Sought is a crystal among 11 crystals of space group P-4 whose band gap is 1.341 eV (within 0.080 eV). Candidates are calculated one after the other with PBEsol, using VASP. The volume per atom of each candidate, known from earlier calculations, is listed in the table below.

\begin{tabular}{lr}
\hline
candidate & volume per atom (Å³) \\
\hline
ZnSiAsP & 20.008 \\
La2Y2ScAl3O12 & 10.941 \\
Na6AsPSe8 & 23.947 \\
ZnGeAsP & 21.022 \\
Ta3VS10 & 22.152 \\
SrCa3Ti2Pb2O12 & 12.638 \\
Mg5Cd3S8 & 23.322 \\
ZnSnAsP & 23.634 \\
TaNb2VO10 & 13.609 \\
Ti3SnS8 & 24.766 \\
Sc3In5N8 & 15.008 \\
\hline
\end{tabular}

For crystals of space group P-4, earlier results indicate that the band gap is mostly smaller when the volume per atom is larger. This trend was applied when selecting candidates.

1. A first calculation for ZnGeAsP yields 0.779 eV.
2. Too low a value is found, so the search moves to a smaller volume per atom. For ZnSiAsP, with 20.008 Å³, 1.077 eV is obtained.
3. The value lies below the target, and a candidate with a smaller volume per atom is taken: Sc3In5N8 (15.008 Å³), which gives 1.391 eV.

The target of 1.341 eV is met within the tolerance, so this crystal is the one that was looked for.